Among 15 films that contain gallium, one with an ionisation energy of 4.759 eV, within 0.060 eV, is sought. Candidates are calculated one at a time with PBEsol in the unnamed plane-wave code.

Earlier calculations give the following values of mean nearest-neighbour distance for the candidates:

| candidate | crystal structure | film | mean nearest-neighbour distance (Å) |
|---|---|---|---|
| AlGaAg2As2I2(100) | C2 | 6.1 Å | 2.52 |
| GaIn2P3(11-20) | P3m1 | 6.1 Å | 2.43 |
| GaAlP2(110) | Pmc2_1 | 10.0 Å | 2.32 |
| GaHgSbTe(11-20) | R3m | 6.6 Å | 2.66 |
| Ga3Sb2As(110) | Cmc2_1 | 12.4 Å | 2.50 |
| AlGa2InSb4(11-20) | R3m | 4.4 Å | 2.63 |
| ZnGa2S4(101) | I-42m | 4.6 Å | 2.19 |
| GaInSb2(100) | Pmn2_1 | 6.7 Å | 2.69 |
| Al2Ga2SiO8(001) | C2/m | 22.4 Å | 1.78 |
| AlGa2SbAs2(11-20) | P3m1 | 8.2 Å | 2.47 |
| GaBiO3(001) | Pcca | 5.0 Å | 2.03 |
| AlGaIn3As5(010) | Cm | 8.4 Å | 2.50 |
| Ga2In3As3P2(11-20) | R3m | 8.2 Å | 2.46 |
| AlGaInP3(010) | Imm2 | 5.9 Å | 2.39 |
| MgGa2SiN4(100) | I-42m | 11.4 Å | 1.82 |

Earlier results for films that contain gallium show that a larger mean nearest-neighbour distance mostly goes with a lower ionisation energy. This guides the choice among the candidates.

The search starts with GaIn2P3(11-20), whose ionisation energy comes out as 5.294 eV.

The result is too high, so GaInSb2(100) follows, with a larger mean nearest-neighbour distance of 2.69 Å. It yields 4.731 eV.

GaInSb2(100) gives 4.731 eV, which meets the target of 4.759 eV, after two runs.